We want a crystal with a transverse speed of sound of 3.912 km/s, to within 0.090 km/s, from a list of 14 crystals that contain germanium. The calculations, with SevenNet-0 in SevenNet, go one candidate at a time.

The mean atomic mass of every candidate is already known and is listed in the table below.

| candidate | mean atomic mass (u) |
|---|---|
| In2Cd3GeO8 (Cm) | 55 |
| Mg4SiGeSn2N8 (P1) | 34 |
| Be2Ge (antifluorite) | 30 |
| Ca3GeP (Pm-3m) | 45 |
| Ni2Pt2Si3Ge (Pm) | 83 |
| Si7Ge3Sn2 (P3m1) | 54 |
| SiGeO4 (P2_1) | 27 |
| ZrHfGe2O8 (C2/m) | 45 |
| Mg4SiGeO8 (P3m1) | 23 |
| Sr2Ca4GeSnO2 (Cmmm) | 56 |
| HfTiSiGeO8 (Imm2) | 38 |
| TiNi8Si6Ge (R3) | 47 |
| Hf2GeSnO8 (Pmmn) | 56 |
| BaIn2AuGe (I4mm) | 127 |

Among crystals that contain germanium, a higher mean atomic mass has mostly gone together with a lower transverse speed of sound in earlier results, and the search makes use of this. Starting with Ni2Pt2Si3Ge, we find a transverse speed of sound of 1.864 km/s. Since the value falls short, the search moves to SiGeO4, whose mean atomic mass of 27 u is lower. It gives 3.115 km/s. The result is below the target. Turning to a crystal with a lower mean atomic mass, we pick Mg4SiGeO8 (23 u) and get 3.989 km/s. With this, the target of 3.912 km/s is met within the tolerance, and the search among the crystals is over.